Among 10 crystals of space group P-4m2, we look for one with a volume per atom of 13.729 Å³, to within 0.800 Å³. Calculations use PBE in GPAW 26.7.0, one candidate per run.

Here are the candidates with their known mean atomic masses:

```
candidate      mean atomic mass (u)
SiGe2Sn                       73.01
InBN2                         38.41
ZrHfN2F2                      55.95
Mg2PbP2                       63.55
Ga2AsN                        57.09
SiGe3                         61.49
SiPb3                        162.42
ZrHfSi4Sn2O16                 36.48
Li2MnCoP2                     31.62
SiSn3                         96.05
```

Earlier results for crystals of space group P-4m2 point to a trend. A higher mean atomic mass mostly comes with a larger volume per atom, so we pick candidates accordingly. First up is SiGe3, which gives 22.979 Å³. That result is too high, so a crystal with a lower mean atomic mass comes next: Li2MnCoP2, whose mean atomic mass is 31.62 u. It gives 13.566 Å³. That matches the target within the tolerance. This crystal is the one we were looking for.